Target: mean nearest-neighbour distance of Al2GaInN4 (P-42m) equal to 1.9356 Å (tolerance 0.0007 Å). Varied: shear strain between [110] and [001]. Method: PET-OMat-S+D3(BJ), UPET. The permitted settings are 0, +2.25, +4.5 and +6.75 %. No other values can be requested.

Starting value: 1.9407 Å at +2.25 %. This is too high. A single run does not show which direction lowers the value, so a second run is made at +6.75 %. It gives 1.9312 Å. A linear estimate based on the last two runs gives +4.7 %. The closest available setting is +4.5 %. It yields 1.9359 Å. The result matches 1.9356 Å within the tolerance. The search ends after three runs.